# Matching a target lattice parameter a in Gd2SeO2 (P-3m1) by varying the share of O replaced by F

Which share of O replaced by F gives Gd2SeO2 (P-3m1) a lattice parameter a of 3.86 Å, within 0.01 Å? To find out, we ran CHGNet 0.3.0+D3(BJ) calculations in the chgnet package at several settings. We were able to run the calculations at 0, 8.33, 16.67 and 25 %, and at no other settings.

The first run, at 16.67 %, gives 3.90 Å. Because the value lies above the target and the direction is not yet known, we add a run at 8.33 %. It yields 3.88 Å. Going further in the same direction, to 0 %, gives 3.86 Å. The result is close enough to the target of 3.86 Å, and the search stops after three runs.